## Picking a crystal with a set formation energy from crystals of space group P1 that contain tin

The question is which of 12 crystals of space group P1 that contain tin has a formation energy of 0.2185 eV/atom, within 0.0200 eV/atom. To answer it, the formation energy is calculated with PBEsol in GPAW 26.7.0, one candidate after the other.

For each candidate, the mean nearest-neighbour distance is already available from earlier calculations.

```
candidate       mean nearest-neighbour distance (Å)
Zn4Si2GeSnN8                                 1.8577
Ru3OsGeSn3                                   2.5596
Ge2SnS5O                                     2.1116
Si3SnSe4S4                                   2.2146
SiGe2SnO8                                    1.7309
Be2SiSnSb2As2                                2.3587
ZnHgSnSe3S                                   2.4289
GeSnTeS3                                     2.3273
Si3Ge5SnPb                                   2.4596
ZnCu2SnSe3S                                  2.3472
RuOs3GeSn3                                   2.5600
Sn5Pb3Te4Se2S2                               2.9177
```

Among crystals of space group P1 that contain tin, a larger mean nearest-neighbour distance mostly goes with a higher formation energy, according to earlier results. The search uses this to choose the next candidate. Calculating Zn4Si2GeSnN8 first gives a formation energy of -0.4995 eV/atom. To bring the value up, the search moves to a larger mean nearest-neighbour distance. With 2.3273 Å, GeSnTeS3 is chosen, and it gives -0.2474 eV/atom. Since the value is too low, we turn to Ru3OsGeSn3, with a larger mean nearest-neighbour distance of 2.5596 Å. The result is -0.0018 eV/atom. The value falls short of the target, so the next choice is RuOs3GeSn3, whose mean nearest-neighbour distance is larger at 2.5600 Å. Its result is 0.2316 eV/atom. That matches the target of 0.2185 eV/atom, so this is the crystal that was sought.